Finding the share of As replaced by Te that gives WMoAs2P2 (Cm) a chosen lattice parameter c

The share of As replaced by Te is adjusted until the lattice parameter c of WMoAs2P2 (Cm) lies within 0.020 Å of 5.262 Å. Each run uses r2SCAN as implemented in VASP 6.6.1. Only the settings 0, 8.33, 12.5 and 25 % are accessible in the calculations.

Starting at 25 %, the calculation returns 5.321 Å.

The first run was made at an extreme setting. Its result was too high. This left only the settings on one side as candidates. The next choice was 12.5 %, which gave 5.224 Å. No available setting gives a result within the tolerance. The target of 5.262 Å is bracketed by the neighbouring settings 12.5 % and 25 %. Of these, 12.5 % comes closest, with 5.224 Å. A straight line through the two results meets the target at roughly 17.4 %.